Among 9 crystals of space group R-3m that contain antimony, one with a density of states near the Fermi level of 0.238 states/eV per atom ± 0.020 states/eV per atom is to be found. PBE calculations in CP2K 2026.2 are made for one candidate at a time. For each candidate, the mean atomic mass is known beforehand. These values are listed here.

```
candidate	mean atomic mass (u)
CaZrSb2	93.71
CaGa2Sb2	84.61
AuSbS2	95.71
In2SbP	95.59
Al2SbP	51.67
CaAg4Sb2	102.15
Sb	121.76
AlSb	74.37
SrZrSb2	105.59
```

The candidates were chosen with the help of a trend seen in earlier results for crystals of space group R-3m that contain antimony: where the mean atomic mass is higher, the density of states near the Fermi level is mostly lower.

1. A first calculation for CaAg4Sb2 yields 0.151 states/eV per atom.
2. The value lies below the target, and a candidate with a lower mean atomic mass is taken: CaZrSb2 (93.71 u), which gives 0.241 states/eV per atom.

Since the result lies within the tolerance of the target, the search among the crystals is ended here, after two runs.